### Search among crystals that contain zirconium for a given density

The task is to find which of 11 crystals that contain zirconium has a density of 6.587 g/cm³, within 0.200 g/cm³. Single-candidate runs with PET-OMAD-S in UPET 0.3.1 are used.

Known mean atomic mass of the candidates:

```
candidate    structure  mean atomic mass (u)
Zr4GeO10        I4/mmm                 39.83
ZrTiNbN3          Imm2                 45.67
Zr5Nb             Pmm2                 91.50
ZrSi2GeO8         C2/m                 29.00
Zr2TiPdSi4          Pm                 56.13
ZrTiN2          P4/mmm                 41.78
ZrSO            P4/nmm                 46.43
Zr3Si5Ge4C4         Pm                 47.04
ZrHfCN             R3m                 73.93
ZrTaW2Si8         C222                 72.04
ZrHf2Nb           Pmm2                135.28
```

In earlier results for crystals that contain zirconium, mean atomic mass and density mostly rise together, with a higher mean atomic mass corresponding to a higher density. Candidates are chosen accordingly. Zr4GeO10 is taken first. Result: 6.285 g/cm³. The result is too low. ZrTiNbN3, with a higher mean atomic mass of 45.67 u, follows and gives 7.178 g/cm³. Above target, so the next choice is ZrTiN2, with a lower mean atomic mass of 41.78 u. It yields 6.512 g/cm³. This is within the tolerance of the target, so this crystal is the one sought.